# Zn2As3I (C2/c): finding the strain along [010] under uniaxial stress that gives a wanted uniaxial stress

At what strain along [010] under uniaxial stress does the uniaxial stress of Zn2As3I (C2/c) reach -0.997 GPa, within 0.090 GPa? Calculations with PBE in VASP were used to find out. Bear in mind that we can only look at -1.5, -0.75, +0.75 and +1.5 %, since those are the settings for which runs can be done here.

The first run, at +1.5 %, gives 0.874 GPa. The value so far is too high. Since more stretching needs more tensile stress, the next setting to try is -0.75 %, which gives -0.464 GPa. A straight line through the last two runs reaches the target at about -1.65 %. The nearest available setting is -1.5 %, which gives -0.948 GPa. This is within the tolerance of the target, so the search stops here after three runs.

The following table gathers the runs described above, listed in the sequence in which they were made.

```
strain (%)	uniaxial stress (GPa)
1.5	0.874
-0.75	-0.464
-1.5	-0.948
```